**Dependence of the density of states near the Fermi level of CoPt (P4/mmm) on share of Pt replaced by Ir**

Target: a density of states near the Fermi level of 1.370 states/eV per atom ± 0.006 states/eV per atom for CoPt (P4/mmm). Parameter varied: share of Pt replaced by Ir. Method: LDA, SIESTA 5.4.2. The structures used here come from an earlier relaxation carried out with PBEsol. The available settings are limited to 0, 6.25, 12.5 and 25 %, and each run uses one of these.

Run 1, at 25 %, gives 1.395 states/eV per atom. The first run used an end setting of the range and its result was too high, so only settings on one side remain. The next is 12.5 %, which gives 1.366 states/eV per atom. The value is within the tolerance, which ends the search after two runs.